Looking through crystals that contain barium for a wanted Fermi velocity

Using PBE in Quantum ESPRESSO, calculate the Fermi velocity of 14 crystals that contain barium one by one until one comes to 2.64 ×10⁵ m/s within 0.10 ×10⁵ m/s.

Candidates with their known mean atomic mass:

| candidate | structure | mean atomic mass (u) |
|---|---|---|
| Ba2N | R-3m | 96.22 |
| BaSb2 | P6/mmm | 126.95 |
| BaHfSiCl | R3m | 94.84 |
| BaHfBiSb | R3m | 161.64 |
| BaCdPt | P-6m2 | 148.27 |
| BaGe | Cmcm | 104.98 |
| BaHfZn2 | P4/mmm | 111.65 |
| BaPbP | P-6m2 | 125.17 |
| BaPb | Cmcm | 172.26 |
| BaScSiGe | Amm2 | 70.75 |
| BaSi | Cmcm | 82.71 |
| BaHfCCl | R3m | 90.82 |
| BaHfGeCl | R3m | 105.98 |
| BaLi2 | P6/mmm | 50.40 |

In earlier results for crystals that contain barium, a higher Fermi velocity was mostly found together with a higher mean atomic mass. This steers the choice.

First candidate: BaPbP, Fermi velocity 5.92 ×10⁵ m/s. That is above the target. Moved to a lower mean atomic mass with BaScSiGe, at 70.75 u. Result: 2.68 ×10⁵ m/s. This is the crystal sought (target 2.64 ×10⁵ m/s). Search stopped after two runs.